This search covers 14 crystals that contain selenium. It seeks a Young's modulus of 62 GPa (tolerance 2 GPa) and calculates it with Stillinger-Weber in LAMMPS for one candidate at a time. For each candidate, the mean nearest-neighbour distance from earlier calculations is as follows.

| candidate | structure | mean nearest-neighbour distance (Å) |
|---|---|---|
| Zn2CdHgSe2S2 | P3m1 | 2.43 |
| Cd6SeS5 | P-4m2 | 2.54 |
| Cd5Te2Se2S | R3m | 2.64 |
| Zn2Hg2TeSe2S | R3m | 2.51 |
| ZnHg3Te2SeS | Cm | 2.57 |
| Zn3Hg3Se2S4 | P1 | 2.42 |
| Cd3SeS2 | Imm2 | 2.54 |
| Zn2Cd2TeSeS2 | Fmm2 | 2.48 |
| Zn6SeS5 | P-4m2 | 2.36 |
| Cd2TeSe | P-4m2 | 2.68 |
| Hg4Te2SeS | P3m1 | 2.65 |
| Hg4Te2SeS | Aem2 | 2.63 |
| Cd3HgTeSe2S | Cm | 2.60 |
| ZnCd3SeS3 | R3m | 2.46 |

Guide for crystals that contain selenium, from earlier results: a larger mean nearest-neighbour distance mostly comes with a lower Young's modulus.

Cd3SeS2 is run first and yields 93 GPa.

Too high, so next is Cd2TeSe, with its larger mean nearest-neighbour distance (2.68 Å). It comes out at 62 GPa.

With this result the search is complete: this crystal meets 62 GPa.